### Finding the biaxial strain in the (100) plane that gives TiCu (P4/nmm) a target volume per atom

The aim is to find the biaxial strain in the (100) plane at which TiCu (P4/nmm) has a volume per atom of 14.58 Å³ (tolerance 0.03 Å³). Calculations were run with optB88-vdW in VASP. The available settings are limited to -2.4, -1.2, 0, +1.2 and +2.4 %.

A first calculation at 0 % returns 14.29 Å³.

It is known that stretching a crystal usually gives it more volume. As the value at this point was too low, +1.2 % was chosen next and returned 14.43 Å³.

The last two runs, joined by a straight line, point to about +2.5 %. Taking the nearest available setting, +2.4 %, gives 14.58 Å³.

This meets the target within the tolerance, and the search finished after three runs.